Search among crystals of space group R-3 that contain oxygen for a given band gap

The question is which of 12 crystals of space group R-3 that contain oxygen has a band gap of 4.014 eV, within 0.200 eV. The band gap is calculated for one candidate at a time with PBE in VASP 6.6.1. Listed below is the formation energy of every candidate, as obtained in earlier calculations.

| candidate | formation energy (eV/atom) |
|---|---|
| La3AlO6 | −3.2595 |
| CaLi2Si2O6 | −2.4573 |
| Ti3SnO8 | −2.5002 |
| TaSn2BiO6 | −1.7135 |
| La2YAlO6 | −3.3437 |
| MgRuO3 | −1.6223 |
| Cs2LiOs2O6 | −1.2002 |
| Li8VO6 | −2.0120 |
| Li2MgC2O6 | −1.9820 |
| Li8WO6 | −1.8358 |
| ScGaIn2O6 | −2.0815 |
| FeCo3O8 | −0.8800 |

Among crystals of space group R-3 that contain oxygen, a higher formation energy has mostly gone with a smaller band gap in earlier results. The choice of candidates follows this trend.

1. Starting with Li8VO6, the calculation gives 0.000 eV.
2. This is too low, so a crystal with a lower formation energy is next: La2YAlO6, with −3.3437 eV/atom. It gives 4.253 eV.
3. Drawing a straight line through the two latest results gives a formation energy of about −3.2689 eV/atom. Among the remaining crystals, La3AlO6 (−3.2595 eV/atom) is nearest, with a result of 3.964 eV.

This crystal is the one the search was looking for, found after three runs.